This search goes through 9 crystals that contain antimony, one at a time, until one shows a Young's modulus of 29.37 GPa within 5.00 GPa. Method: MACE-MPA-0 in MACE 0.3.16.

Mean nearest-neighbour distance of each candidate, from earlier calculations:

| candidate | mean nearest-neighbour distance (Å) |
|---|---|
| GeSb7 (R3m) | 2.861 |
| TaNb2SbO10 (Pm) | 1.918 |
| InFeCo4NiSb (R3m) | 2.527 |
| In3B2Sb4P (R3m) | 2.435 |
| In4SbAsP2 (R3m) | 2.627 |
| BSb (zinc blende) | 2.296 |
| Al4BiSb3 (Pmm2) | 2.700 |
| Al2GaInSb4 (Pm) | 2.704 |
| AlGa3Sb2As2 (R3m) | 2.552 |

In crystals that contain antimony, mean nearest-neighbour distance is a useful guide, since earlier results mostly pair a larger mean nearest-neighbour distance with a lower Young's modulus.

1. First candidate: InFeCo4NiSb, with a Young's modulus of 112.59 GPa.
2. Since the value is too high, GeSb7 is tried next for its larger mean nearest-neighbour distance of 2.861 Å. It gives 28.25 GPa.

The search ends here, with this crystal as the answer.